Finding the thickness of a film with (11-20) faces that gives InSb (wurtzite) a target ionisation energy

The study seeks the thickness of a film with (11-20) faces at which InSb (wurtzite) has an ionisation energy of 4.844 eV, within 0.020 eV. We run PBE+D3 in CP2K 2026.2 to find it. Runs are available at 4.7, 7, 9.4 and 11.7 Å and at no other setting.

At 11.7 Å, the first calculation yields 4.619 eV.
With the first run at an end setting already too low, the search continues in the one direction left open. It tries 9.4 Å and obtains 4.704 eV.
The value moves toward the target without reaching it, so the next run goes further, to 7 Å, and yields 4.848 eV.
This falls inside the tolerance, and no further run is needed.